Among 11 crystals that contain aluminium, the crystal with a bulk modulus of 211 GPa, within 5 GPa, was searched for by calculating candidates individually with SevenNet-0+D3(BJ) in SevenNet 0.13.0.

Earlier calculations provide the volume per atom of each candidate. These are collected in the following table.

```
candidate,volume per atom (Å³)
NbAlPb2O6 (Pmm2),12.6
YAl2GaN4 (P-42m),12.6
YScAl2O6 (P2_1/c),11.4
ScAl2GaO6 (R3),9.6
Al2Ga3InN6 (P31m),11.7
Al2InAs3 (Imm2),24.5
Al8As3P5 (Pm),21.2
Al4Se3S (P3m1),24.0
Al2GaIn4P7 (R3m),23.1
Y2AlGaO6 (R3),10.8
Al2Ga2SbAs3 (Cm),24.1
```

For crystals that contain aluminium, previous calculations indicate that those with a larger volume per atom mostly have a lower bulk modulus, and the next candidate was chosen on this basis.

1. We began with Y2AlGaO6, for which the bulk modulus was calculated to be 148 GPa.
2. The result lies below the target. The next candidate, ScAl2GaO6, has a smaller volume per atom (9.6 Å³) and gave 209 GPa.

This crystal thus satisfies the target of 211 GPa and concludes the search.